**Search over share of As replaced by Te for a given lattice parameter a of BAs (zinc blende)**

Task: set the share of As replaced by Te so that the lattice parameter a of BAs (zinc blende) is 4.808 Å, within 0.003 Å. Method: PBEsol. Program: VASP 6.6.1. The available settings are 0, 3.7, 6.25 and 12.5 %. No other setting can be run.

Start at 3.7 %. The run gives 4.795 Å.
This is too low. The direction is not yet known, so a second run is made at 12.5 %. It gives 4.837 Å.
From the last two runs, a straight line puts the target at about 6.4 %. At 6.25 %, the closest setting, the run gives 4.807 Å.
The run at 6.25 % gives 4.807 Å. This meets the target of 4.808 Å. Total: three runs.